Our aim is to find the shear strain between [001] and [110] at which Li2O (antifluorite) has a mean nearest-neighbour distance of 1.9060 Å, within 0.0030 Å. To this end we carry out a series of r2SCAN+D3(BJ) calculations in the unnamed plane-wave code. We should keep in mind that runs are possible only at 0, +2.25, +4.5 and +6.75 %.

Our first run is made at 0 % and returns 1.9603 Å. The first run was made at one end of the range of settings, and its value came out too high. Only settings on one side of it are left to try, so we turn next to +4.5 %, which gives 1.9234 Å. The straight line through the two most recent runs crosses the target at about +6.6 %. Taking the closest available setting, +6.75 %, we find 1.9060 Å. This meets the target of 1.9060 Å within the tolerance, which brings the search to an end.